### Search over biaxial strain in the (100) plane for a target density of AuPdSn8 (C222)

For AuPdSn8 (C222), I searched for the biaxial strain in the (100) plane that brings the density to 8.032 g/cm³ ± 0.020 g/cm³. All runs used PBE in VASP. My runs are restricted to a fixed set of settings, namely -3, -1.5, 0, +1.5 and +3 %.

The first run, at 0 %, gave 8.117 g/cm³. At this point the result is too high. I know that stretching a crystal usually lowers its density, so the next setting to try is +3 %. It gave 7.930 g/cm³.

The linear estimate from the two latest runs is +1.4 %. Taking the nearest setting, +1.5 %, I obtained 8.020 g/cm³. The result lies within the tolerance of the target, so no further runs are needed.